At which strain along [100] under uniaxial stress does the volume per atom of Al2GaInO6 (Cm) come to 11.014 Å³, within 0.008 Å³? This is found out here by a series of calculations with MACE-MPA-0, carried out in MACE 0.3.16. Calculations can be run only at the following settings: -3, -2, -1 and 0 %.

At -2 %, the first run gives 11.059 Å³.
The result obtained so far is too high. This can be corrected by using the fact that stretching a crystal usually gives it more volume. On that basis -3 % is chosen, giving 11.008 Å³.
The difference from the target, 11.014 Å³, is now within the tolerance, so the search can be ended.